Screening crystals that contain silicon by maximum atomic spin moment

Among 14 crystals that contain silicon, one with a maximum atomic spin moment of 1.865 μB is sought. The tolerance is 0.070 μB. Candidates are calculated one after the other with AM05 in SIESTA 5.4.2. Before these calculations, the structures had been relaxed with PBEsol. Each candidate already has a calculated density of states near the Fermi level. The values are as follows.

```
candidate	structure	DOS within 0.2 eV of the Fermi level (states/eV per atom)
LaMnSi2	Cmcm	0.5
MnCo2Si	Heusler	0.3
Co2MoSi	Heusler	1.7
Co2WSi	Heusler	1.4
FeSi	zinc blende	1.5
CrCo2Si	Heusler	0.6
CoNiMo2Si2	R-3m	1.1
VCo2Si	Heusler	1.3
FeSi	rock salt	1.4
Mn2SiGe	P2_1	0.8
V2CoNiSi2	P-4m2	1.1
CoNiW2Si2	R-3m	0.6
MnSi	P2_13	0.8
VNiSi	half-Heusler	1.3
```

Among crystals that contain silicon, a higher density of states near the Fermi level mostly goes with a smaller maximum atomic spin moment. Earlier results show this. The choice of candidate follows from it.

First candidate: CoNiW2Si2. The calculation gives 0.730 μB.

The result is below the target. So a crystal with a lower density of states near the Fermi level comes next: MnCo2Si, at 0.3 states/eV per atom. It yields 2.974 μB.

The last two results define a straight line. It reaches the target at a density of states near the Fermi level of roughly 0.4 states/eV per atom. LaMnSi2, at 0.5 states/eV per atom, is the nearest remaining crystal. It yields 1.879 μB.

This crystal is the one sought. The search ends.